### Searching crystals of space group C2 for a crystal with a wanted effective hole mass

Using VASP with PBEsol, we calculate the effective hole mass of 16 crystals of space group C2, one at a time, until one reaches 1.89 mₑ within 0.07 mₑ. The table below lists the band gap for every candidate, taken from earlier calculations.

| candidate | band gap (eV) |
|---|---|
| BaSrC4S4N4 | 3.7 |
| LiAgP2Se6 | 0.6 |
| ZnAu2SiSe2S2 | 0.6 |
| Sc2AlInN4 | 1.5 |
| BaLaBiI8 | 1.2 |
| TiSnO4 | 2.3 |
| Y3Sc3Ta2O14 | 3.5 |
| Al3InCu2Au2Te8 | 0.4 |
| ZnSi2SnO7 | 3.0 |
| Li2In2Te3S | 1.4 |
| LiV2BiO7 | 2.4 |
| ZnCdHgS3 | 0.8 |
| KLiTa2O6 | 4.2 |
| AlIn3Hg2Te8 | 0.6 |
| Sn2Se3S | 1.1 |
| LiIn5Te8 | 0.4 |

In earlier results for crystals of space group C2, candidates with a larger band gap were mostly those with a larger effective hole mass. This informs which one we try next.

1. We start with BaLaBiI8, which gives 0.81 mₑ.
2. The result is below the target. Next is Y3Sc3Ta2O14, with a larger band gap of 3.5 eV, giving 1.76 mₑ.
3. By a linear estimate the target lies at a band gap of about 3.8 eV. BaSrC4S4N4 (3.7 eV) is the nearest candidate left and gives 1.93 mₑ.

The search ends here, since this crystal is the one that matches 1.89 mₑ.